For Al2SeS (R3m), the pressure is varied until the calculated density equals 3.239 g/cm³ within 0.020 g/cm³. All runs use r2SCAN+rVV10 in VASP. Only the following settings can be evaluated: 0, 1.5, 3 and 4.5 GPa.

The first run, at 0 GPa, gives 2.938 g/cm³. With the result too low, the next setting is chosen on the side indicated by physics: pressure raises the density. The run at 3 GPa returns 3.163 g/cm³. From a straight line through the previous two points, the target should be reached at roughly 4.0 GPa. The next run, at 4.5 GPa, gives 3.245 g/cm³. This is within tolerance. The setting 4.5 GPa, giving 3.245 g/cm³, is therefore accepted after three runs.